Using VASP 6.6.1 at the PBEsol level, I search for the biaxial strain in the (10-10) plane that brings the volume per atom of ScZrInC (P-6m2) to 17.181 Å³, with a tolerance of 0.040 Å³. The settings available to me were -3, -2, -1 and 0 %, and I have no results in between.

The initial run at 0 % gives a value of 17.966 Å³.
At this point my result was too high. It is known that stretching a crystal usually gives it more volume, so the next setting I chose was −1 %, and it yielded 17.703 Å³.
Following a straight line through the last two runs, the target should lie near −3.0 %. The nearest available setting, −3 %, gives 17.194 Å³.
This matches the target of 17.181 Å³ within the tolerance, so I stopped the search after three runs.